## A target band gap and where to find it among crystals of space group R3c

The task is to find, among 12 crystals of space group R3c, one with a band gap of 5.120 eV (within 0.100 eV). Candidates are calculated one by one using HSE06 in VASP 6.6.1.

The candidates and their known mean atomic mass are as follows.

\begin{tabular}{lr}
\hline
candidate & mean atomic mass (u) \\
\hline
CdSnO3 & 55.82 \\
ZnSnO3 & 46.42 \\
LiTaO3 & 47.18 \\
BiFeO3 & 62.56 \\
AlBiO3 & 56.79 \\
LiNbO3 & 29.57 \\
LiTaS3 & 56.81 \\
ZnGeO3 & 37.20 \\
NaTaO3 & 50.39 \\
ZnSiO3 & 28.29 \\
AlInO3 & 37.96 \\
AlGaO3 & 28.94 \\
\hline
\end{tabular}

In earlier results for crystals of space group R3c, the band gap was mostly smaller where the mean atomic mass was higher. This helps decide which candidate to try. We start with NaTaO3 and get 4.275 eV. The last result sits below the target. Next comes ZnSnO3, with its lower mean atomic mass of 46.42 u, and it gives 3.151 eV. This time the mean atomic mass misled, and the result for ZnSnO3 moved away from the target. The search goes on. Since the result is too low, we turn to ZnSiO3, which has a lower mean atomic mass (28.29 u). It gives 5.840 eV. By a linear estimate, the target needs a mean atomic mass of about 33.14 u. Among the remaining crystals, LiNbO3 is closest at 29.57 u. Its result is 5.116 eV. This is the one. No further candidates are needed.